# A screen of crystals of space group P4/mmm by Debye temperature

Among 10 crystals of space group P4/mmm, the question is which has a Debye temperature of 195.3 K, within 20.0 K. To answer it, candidates are calculated in turn with optB88-vdW in CP2K 2026.2.

For each candidate, the mean nearest-neighbour distance is already known from previous calculations:

```
candidate,mean nearest-neighbour distance (Å)
TiTaC2,2.201
HfTiCN,2.210
CsSnI2Cl,3.224
HfTiC2,2.249
TaNbC2,2.238
Na2ClF,2.622
AuPt,2.850
CdPbSe2,3.020
CsSnICl2,3.120
SnPbTeS,3.142
```

To choose among the candidates, we use what earlier results for crystals of space group P4/mmm show: a larger mean nearest-neighbour distance mostly comes with a lower Debye temperature.

First calculated is TaNbC2, and the result is 629.3 K. Since the result lies above the target, we turn to a crystal with a larger mean nearest-neighbour distance. This is CdPbSe2, at 3.020 Å, and it gives 205.3 K. The search ends with this crystal, after two runs.